The question addressed here is which strain along [11-20] under uniaxial stress gives Ti2TaNbCo8 (R3m) a volume per atom of 12.67 Å³, to within 0.01 Å³. Runs are carried out with MACE-MPA-0 in MACE 0.3.16. Only the settings 0, +1.5, +3 and +4.5 % are available for these runs.

A first calculation at 0 % returns 12.61 Å³. The value so far is too low. Since stretching a crystal usually gives it more volume, the next setting lies on the side this indicates, and +3 % gives 12.74 Å³. On a linear estimate from the two most recent runs, the target lies near +1.4 %. A run at +1.5 %, the nearest available setting, gives 12.68 Å³. That lies within tolerance of the target of 12.67 Å³, and the search stops after three runs.